My aim is a crystal among 12 crystals of space group P3m1 with an elastic constant C33 of 225.7 GPa, give or take 7.0 GPa. I run EAM calculations in LAMMPS for one candidate after another.

I start from earlier calculations, which give the volume per atom for every candidate:

| candidate | volume per atom (Å³) |
|---|---|
| FeCoPd | 12.695 |
| Fe2Co5Pd3 | 12.504 |
| TiTaMo | 17.109 |
| Fe2Co5Pt3 | 12.544 |
| Co2Ni2PdPt | 12.380 |
| FeNiPt | 12.133 |
| Al6NiCuPt2 | 15.841 |
| AlCuAg | 15.363 |
| Fe2Co5Ni3 | 11.121 |
| Al3CuAg | 17.168 |
| CoNiPd2 | 13.165 |
| Co11Pd3 | 12.072 |

I used a trend from earlier results for crystals of space group P3m1. Those with a larger volume per atom mostly have a lower elastic constant C33.

The first calculation, for Fe2Co5Ni3, gives 301.6 GPa. Above target, so the next candidate is CoNiPd2, with a larger volume per atom of 13.165 Å³. It gives 253.5 GPa. Since the result is too high, I moved to AlCuAg, whose volume per atom is larger at 15.363 Å³. The result is 192.5 GPa. None of my three runs produced the crystal I was after. The results and the search rule place its volume per atom between 13.165 Å³ and 15.363 Å³, and no untried candidate on my list has a value there. The closest was CoNiPd2, with 253.5 GPa.